**Finding the biaxial strain in the (111) plane that gives CaTe (rock salt) a chosen phonon-limited electron mobility at 300 K**

The question here is at which biaxial strain in the (111) plane the phonon-limited electron mobility at 300 K of CaTe (rock salt) reaches 100.4 cm²/(V s), to within 0.9 cm²/(V s). We answer it with PBEsol calculations in Quantum ESPRESSO. Mobilities combine HSE06 bands (VASP) with GGA electron–phonon couplings (Quantum ESPRESSO). Any answer must be taken from the settings that can actually be run, which are -3, -2, -1 and 0 %.

A first calculation at 0 % yields 93.9 cm²/(V s). With the first run at the end of the available range and its result too low, the search can only move one way. Next is −2 %, which gives 106.5 cm²/(V s). A straight line through the last two runs reaches the target at about −1.0 %. The nearest available setting is −1 %, which gives 100.0 cm²/(V s). That is within the tolerance, and the search is complete.